This search looked for the biaxial strain in the (001) plane at which TiMoC (I-4m2) had a mean nearest-neighbour distance of 2.0384 Å, within 0.0009 Å. All runs used PBE in VASP. Runs could be carried out only at -1, -0.5, 0, +0.5 and +1 %.

The first run, at 0 %, gave 2.0468 Å.

This came out too high, but one run alone did not show the direction, so a second run followed at -0.5 %, giving 2.0514 Å.

A straight line through the last two runs reached the target at about +0.91 %. The nearest available setting was +1 %, which gave 2.0381 Å.

The value fell within the tolerance around the target of 2.0384 Å, which ended the search.

Each run described above appears in the table that follows, in the order in which it was carried out.

\begin{tabular}{lr}
\hline
strain (\%) & mean nearest-neighbour distance (Å) \\
\hline
0 & 2.0468 \\
-0.5 & 2.0514 \\
1 & 2.0381 \\
\hline
\end{tabular}